Here we search 10 films that contain yttrium for an ionisation energy of 4.299 eV, to within 0.060 eV. Each candidate is calculated in turn with PBE, using VASP.

Earlier calculations already give the band gap of each candidate:

| candidate | crystal structure | film | band gap (eV) |
|---|---|---|---|
| Y2ScInN4(100) | I4/mmm | 9.5 Å | 0.4 |
| YSc2N3(010) | Immm | 7.0 Å | 0.2 |
| YSc4N5(010) | Immm | 6.9 Å | 0.2 |
| LuYO3(11-20) | P3m1 | 3.6 Å | 2.7 |
| KYF4(11-20) | R-3m | 6.0 Å | 6.2 |
| YPbPS(110) | P4/mmm | 5.8 Å | 0.3 |
| YAl3N4(010) | Cm | 4.9 Å | 1.5 |
| Y2Sc4Al3N9(10-10) | – | 8 Å, Y at the surface | 0.4 |
| YSc2In2N5(010) | Imm2 | 7.0 Å | 1.2 |
| Y2Ni2BiSb(11-20) | R3m | 4.5 Å | 0.3 |

The choice is guided by a trend seen earlier for films that contain yttrium: those with a larger band gap tend to have a higher ionisation energy.

First up is Y2Sc4Al3N9(10-10), which gives 3.076 eV. Too low, so the next pick has a larger band gap. That is YAl3N4(010), at 1.5 eV, and it comes out at 4.337 eV. This crystal meets the target, so the search is done.